Selection by minimum direct gap among crystals of four elements

This section searches 8 crystals of four elements for one whose minimum direct gap is 0.5 eV, within 0.1 eV. Each candidate is calculated separately with PBE in VASP 6.6.1. Earlier calculations give the following values of formation energy for the candidates.

| candidate | structure | formation energy (eV/atom) |
|---|---|---|
| Sc2HfSiO7 | Cm | -3.3045 |
| SrZr2PbO6 | I4mm | -2.8881 |
| K2Au2I3Cl3 | Fmm2 | -0.8865 |
| SrGeTeO6 | P312 | -1.8177 |
| Sr3LiTaO6 | R-3c | -2.8425 |
| Rb2TaNbO6 | P4/mmm | -2.5148 |
| Ba4MgZr5O15 | Cmmm | -3.1381 |
| Sc2CdSi2O8 | P-3c1 | -2.7556 |

For crystals of four elements, a higher formation energy has in earlier results usually been accompanied by a smaller minimum direct gap. The next candidate was selected accordingly.

Starting with Sc2CdSi2O8, the calculated value is 3.8 eV. The value exceeds the target. The next candidate therefore has a higher formation energy: K2Au2I3Cl3, at -0.8865 eV/atom, which gives 0.5 eV. Its value lies within the tolerance, and it is thus the crystal sought.